To identify a crystal with a band gap of 1.65 eV (tolerance 0.10 eV) among 12 crystals that contain potassium, candidates were calculated sequentially with r2SCAN+D3(BJ) in GPAW. The crystal structures had been relaxed with PBE before these calculations. Known values of the mean atomic mass for all candidates are given in the following table.

```
candidate	mean atomic mass (u)
K2CuAs (Cmcm)	54.17
RbKBi2O4 (C2)	75.82
KNaTe2H2 (Pm)	53.22
KAuTe5 (Ibam)	124.87
KIn4 (I4/mmm)	99.68
K6CdTe4 (P6_3mc)	77.95
K2SiF6 (Fm-3m)	24.47
K6HgTe4 (P6_3mc)	85.96
KNa2S3 (Amm2)	30.21
KAuS5 (Ibam)	56.62
K2InAuBr6 (Fm-3m)	86.94
KNaH2S2 (Pm)	21.37
```

For crystals that contain potassium, earlier results indicate that a higher mean atomic mass mostly goes with a smaller band gap. The next candidate is chosen on this basis. The first candidate is KNaH2S2. Its band gap comes out as 3.46 eV. Since the value is above the target, KNaTe2H2 is chosen next for its higher mean atomic mass of 53.22 u. It yields 2.75 eV. The linear estimate is a mean atomic mass of about 102.57 u. Among the candidates not yet calculated, KIn4 is closest with 99.68 u. It gives 0.00 eV. A straight line through the last two results puts the target at a mean atomic mass of about 71.80 u. Of the remaining candidates, RbKBi2O4 comes nearest (75.82 u), and it gives 2.35 eV. From a straight line through the two most recent results, the target lies at a mean atomic mass of about 82.93 u. The next run is therefore K6HgTe4 (mean atomic mass 85.96 u), giving 1.67 eV. With this result the target of 1.65 eV is met. This is the crystal sought.